I tried to identify which of 13 arsenic-doped crystals has a change in volume per atom matching 1.2 % within 0.2 %. For this I ran MACE-MPA-0 calculations in MACE, one candidate at a time. Earlier calculations give the distance to the site's neighbours for every candidate. I list them below.

```
candidate,crystal structure,defect,mean distance to neighbours (Å)
TaSiC2,P3m1,"As-doped, cell of 48 atoms",2.2616
BaPbS2,R-3m,"As-doped, cell of 28 atoms",3.1156
Al4C3,R-3m,"As-doped, cell of 63 atoms",2.3358
Cu2GeSe3,Imm2,"As-doped, cell of 30 atoms",2.3793
GaInP2,Cm,"As-doped, cell of 36 atoms",2.4691
YSb,rock salt,"As-doped, cell of 32 atoms",3.0008
Mg4TeSe3,P-43m,"As-doped, cell of 32 atoms",2.5403
CuPN2,I-42d,"As-doped, cell of 40 atoms",2.1705
Sn3Te2Se,P-3m1,"As-doped, cell of 24 atoms",2.9625
Si13Ge3,R3m,"As-doped, cell of 32 atoms",2.4564
Si3Sn,R3m,"As-doped, +3% biaxial strain in the (0001) plane, cell of 28 atoms",2.6354
Zn3Al2S6,R3,"As-doped, cell of 33 atoms",2.3709
ZnCu2SnSe3S,Cm,"As-doped, cell of 32 atoms",2.4418
```

Since earlier results for arsenic-doped crystals show that a larger distance to the site's neighbours mostly means a smaller change in volume per atom, I used the distance to the site's neighbours to decide where to look next.

1. My first calculation was for As-doped Si3Sn, with a result of 0.0 %.
2. This was too low, so I chose a crystal with a smaller distance to the site's neighbours next: As-doped ZnCu2SnSe3S, whose distance to the site's neighbours is 2.4418 Å. It gave -0.3 %.
3. For As-doped ZnCu2SnSe3S, the value went in the wrong direction, which shows that the distance to the site's neighbours alone does not decide the result. I kept on with the search. Since the result was below the target, I moved to a smaller distance to the site's neighbours and tried As-doped TaSiC2 (2.2616 Å), which gave 2.7 %.
4. From a linear estimate based on the last two results, the target should lie near a distance to the site's neighbours of 2.3517 Å. The closest remaining candidate was As-doped Al4C3, at 2.3358 Å, which gave 2.8 %.
5. With As-doped Al4C3, the search moved away from the target instead of closer, so the distance to the site's neighbours is not all that counts. I still went on with the search. Since the result was above the target, I moved to a larger distance to the site's neighbours and tried As-doped Cu2GeSe3 (2.3793 Å), which gave -0.4 %.
6. To bring the result up, I went to As-doped Zn3Al2S6, which has a smaller distance to the site's neighbours (2.3709 Å). Its result was 1.2 %.

This crystal is the one I was looking for, so the search ended there.